This search covers 13 films that contain magnesium and targets an electron affinity of 4.0 eV within 0.1 eV. The electron affinity is calculated for each candidate in turn, with LAK in VASP 6.6.1. The geometries used here come from earlier relaxations with PBEsol. We start from the band gap of the candidates, as found in earlier calculations.

| candidate | crystal structure | film | band gap (eV) |
|---|---|---|---|
| Mg2TeS(11-20) | – | 9 Å, S at the surface | 3.55 |
| MgZnNF(11-20) | P-6m2 | 7.0 Å | 1.70 |
| MgCdSeS(11-20) | R3m | 8.3 Å | 2.94 |
| MgCd4Te2Se3(11-20) | R3m | 8.8 Å | 2.10 |
| Mg3ZnSnO5(100) | – | 9 Å, Sn at the surface | 1.09 |
| Mg3P2(10-11) | P-3m1 | 12.5 Å | 1.96 |
| MgZn2CdTe4(010) | Cm | 6.6 Å | 2.10 |
| NaMgAs(100) | P4/nmm | 10.9 Å | 1.32 |
| Mg2SnO4(010) | Pbam | 14.7 Å | 3.88 |
| CaMgTe2(11-20) | P3m1 | 11.8 Å | 3.00 |
| Mg5ZnO6(100) | – | 13 Å, Mg at the surface | 3.76 |
| MgGeN2(11-20) | P3m1 | 9.6 Å | 1.39 |
| MgTe(10-10) | P6_3mc | 7.9 Å | 2.65 |

Among films that contain magnesium, a larger band gap has mostly gone with a smaller electron affinity in earlier results. We use this to pick candidates. Mg2TeS(11-20) comes first, and its electron affinity is 2.8 eV. The value is too low, and Mg3P2(10-11), having a smaller band gap of 1.96 eV, is therefore examined. It gives 3.9 eV. That matches the target of 4.0 eV, so this is the crystal sought.